Target density of HfTiO4 (Pc) and the biaxial strain in the (001) plane that yields it

For HfTiO4 (Pc), we vary the biaxial strain in the (001) plane until the density matches 7.265 g/cm³ within 0.007 g/cm³. All runs use PET-OMat-S in UPET 0.3.1. The available settings are limited to -1, -0.5, 0, +0.5 and +1 %.

A first run at 0 % gives a value of 7.288 g/cm³. We know that stretching a crystal usually lowers its density. As the present value is too high, the search continues with +0.5 % and obtains 7.251 g/cm³. Between 0 % and +0.5 %, two adjacent settings, the result passes the target of 7.265 g/cm³, but neither run lands within the tolerance. We report +0.5 % as the closest, with 7.251 g/cm³. Linear interpolation places the target at about +0.31 %.